Calculations with r2SCAN in the unnamed code are used to find the biaxial strain in the (110) plane that brings the mean nearest-neighbour distance of ZrSiO4 (I4_1/amd) to 1.7262 Å, within 0.0009 Å. Calculations are available only at the following settings: 0, +1.5, +3 and +4.5 %.

The first run, at 0 %, gives 1.7089 Å. The value so far is too low. Since stretching a crystal usually moves its atoms apart, the next run uses +1.5 %, which gives 1.7147 Å. A straight line through the last two runs reaches the target at about +4.5 %. The nearest available setting, +4.5 %, gives 1.7261 Å. With this value inside the tolerance, the search is complete after three runs.